Screening of crystals that contain chlorine for a target minimum optical phonon frequency

Target: a minimum optical phonon frequency of 38.35 cm⁻¹ within 3.00 cm⁻¹, among 12 crystals that contain chlorine. Each candidate was calculated individually with PBE using the unnamed plane-wave code. For each candidate, the bulk modulus is available from earlier calculations and is given in the following table.

```
candidate	bulk modulus (GPa)
CsKPtBr3Cl3 (R3m)	8
Ba2SiN2Cl2 (C2/m)	32
Cs3La3Si2Cl4 (Cc)	18
Na4MgTe2Cl2 (I4/mmm)	25
Cs2RbCl3 (I4/mmm)	13
LiAgCl2 (Pmn2_1)	24
GaAuAsCl (I2_12_12_1)	30
BaClF (P4/nmm)	41
Sr2SiN2Cl2 (C2/m)	38
LaClO (P4/nmm)	68
Cs4TiGeCl12 (R-3m)	9
SrPbCl4 (R-3m)	35
```

The choice of candidates relied on earlier results for crystals that contain chlorine, in which the minimum optical phonon frequency is mostly higher where the bulk modulus is higher.

For GaAuAsCl, the first candidate, the calculated minimum optical phonon frequency is 31.24 cm⁻¹. To raise the result, a candidate with a higher bulk modulus was selected: SrPbCl4, with 35 GPa. It gives 37.99 cm⁻¹. The result matches the target of 38.35 cm⁻¹ within the tolerance, so this is the crystal sought.